Finding the biaxial strain in the (0001) plane that gives MoSeS (P6_3mc) its desired basal-plane lattice thermal conductivity at 300 K

At which biaxial strain in the (0001) plane does the basal-plane lattice thermal conductivity at 300 K of MoSeS (P6_3mc) reach 60.36 W/(m K), within 0.40 W/(m K)? Calculations with rev-vdW-DF2 in VASP are used to answer this question. Within this study, a crystal can be computed at -1, 0, +1 and +2 % only.

A first calculation at +1 % yields 55.89 W/(m K).

The result is too low. To learn which way the value moves, a second calculation is made at -1 %, which returns 60.15 W/(m K). That is close enough to the target of 60.36 W/(m K), so the search stops after two runs.